The question here is which pressure gives SiO2 (C222_1) a lattice parameter a of 4.8057 Å, to within 0.0200 Å. Calculations with PBEsol, run in the unnamed plane-wave code, are used to answer it. Calculations are available only at the following settings: 0, 1.5, 3 and 4.5 GPa.

We begin at 0 GPa, which yields 4.9905 Å. The present result is too high, and pressure usually shortens the lattice parameters. This points to 1.5 GPa as the next setting. There the value comes out at 4.8100 Å. At 1.5 GPa, with 4.8100 Å, the target is met, after two runs in total.